**The search for a given Grüneisen parameter among crystals of space group Pnma**

The aim is to identify which of 10 crystals of space group Pnma has a Grüneisen parameter of 1.86, to within 0.02. The Grüneisen parameter is calculated with PBEsol in VASP, one candidate at a time. Earlier calculations provide the bulk modulus for every candidate. These values are collected below.

```
candidate  bulk modulus (GPa)
PtSi                   196.83
HfPdSi                 185.98
LaSi                    73.75
HfNiSi                 186.56
BaCl2                   33.23
CaF2                    79.83
TiCu                   134.44
Mg2Ge                   55.18
ZrPtSi                 200.10
HfPtSi                 209.66
```

Among crystals of space group Pnma, a higher bulk modulus has generally been found to accompany a larger Grüneisen parameter in earlier results. The selection of candidates is guided accordingly.

The first candidate is ZrPtSi, with a Grüneisen parameter of 1.94. To lower the result, a candidate with a lower bulk modulus is selected, namely HfPdSi (185.98 GPa). It yields 1.85. With this result, the crystal sought has been found, the target of 1.86 having been met after two runs.